The question for SiGe (Cm) is this: at which share of Ge replaced by Sn does its formation energy come to 0.1073 eV/atom, within 0.0040 eV/atom? Calculations with PET-OMat-S in UPET will tell us. In answering this, we are restricted to the settings at which a run can be made, namely 0, 33.3, 66.7, 83.3 and 100 %.

The search opens with a run at 100 %, which gives 0.1460 eV/atom. A value that is too high at an end of the range tells us which way to go, since settings exist on one side only. The next step is 83.3 %, and this run gives 0.1167 eV/atom. We are moving in the right direction but have not gone far enough. Continuing to 66.7 %, we obtain 0.1077 eV/atom. The result therefore lies close enough to the target of 0.1073 eV/atom, and we stop after three runs.